Which of these 13 crystals that contain selenium reaches a Grüneisen parameter of 1.60 within 0.04? Running them in turn with PBEsol in Quantum ESPRESSO 7.5.

Each candidate already has a calculated Debye temperature. The values are below.

| candidate | structure | elastic Debye temperature (K) |
|---|---|---|
| ZrSiSe | P4/nmm | 460 |
| K2Li2SeS | Imma | 310 |
| MgZn2Se3 | P3m1 | 254 |
| TiSiSe | P4/nmm | 541 |
| ZnBe3Se4 | P-43m | 389 |
| Ca4SeS3 | Pm-3m | 422 |
| HgCdSe2 | R3m | 161 |
| CaSe | rock salt | 336 |
| HfSiSe | P4/nmm | 388 |
| MgSe | zinc blende | 241 |
| Na2Se | antifluorite | 267 |
| NaLiSe | P4/nmm | 317 |
| SiSe2 | P4_12_12 | 226 |

Earlier results on crystals that contain selenium: Debye temperature and Grüneisen parameter mostly rise together. A higher Debye temperature usually means a larger Grüneisen parameter. This guides which candidate to try. First calculation, NaLiSe: 1.43. Under target, so higher Debye temperature next. Candidate CaSe, Debye temperature 336 K. Result: 1.47. Too low a result points to a higher Debye temperature, and HfSiSe, at 388 K, is calculated next, yielding 1.55. Linear estimate for Debye temperature: 420 K. Ca4SeS3 is closest among those left, with 422 K. Value 1.49. Ca4SeS3 moved away from the target, against the rule of thumb. So Debye temperature is not all that counts. Search continues. Under target, so higher Debye temperature next. Candidate ZrSiSe, Debye temperature 460 K. Result: 1.46. ZrSiSe breaks the trend. Cannot rely on Debye temperature alone. Search goes on. Under target, so higher Debye temperature next. Candidate TiSiSe, Debye temperature 541 K. Result: 1.58. This crystal is the one we wanted. Search done after six runs.